For TiCu (P4/nmm), we vary the shear strain between [001] and [100] until the mean nearest-neighbour distance matches 2.5791 Å within 0.0020 Å. All runs use r2SCAN in VASP. The available settings are limited to 0, +0.75, +1.5 and +2.25 %.

At 0 %, the first calculation yields 2.5830 Å.
The result at the extreme setting exceeds the target, which leaves settings on a single side. Of these, +1.5 % is the next to run, and it returns 2.5681 Å.
The target lies between the results at 0 % and +1.5 %, so we next run +0.75 %, which lies between them. It gives 2.5755 Å.
No setting meets the tolerance. The target of 2.5791 Å lies between the results for 0 % and +0.75 %, which are neighbouring settings, but neither result falls within the tolerance. The closer of the two is +0.75 %, with 2.5755 Å. A linear interpolation between the two results reaches the target at about +0.39 %.